For InSiTe3 (single layer), I'm looking for the biaxial strain in its plane that gives an ionisation energy of 5.468 eV ± 0.020 eV, using HSEsol in VASP 6.6.1. The geometries used here were relaxed with HSE06 first. For this check, the available settings are -3, -1.5, 0, +1.5 and +3 %, so the answer has to come from one of those.

Starting point +1.5 %, result 5.837 eV. That's too high, and one run doesn't show which way to go, so the next is at +3 %. It gives 5.925 eV. Drawing a straight line through the last two results puts the target near −4.8 %. I ran the nearest setting, −3 %, and got 5.467 eV. That meets the target of 5.468 eV within the tolerance. The search is finished.

The table below lists every run so far, oldest first.

| strain (%) | ionisation energy (eV) |
|---|---|
| 1.5 | 5.837 |
| 3 | 5.925 |
| −3 | 5.467 |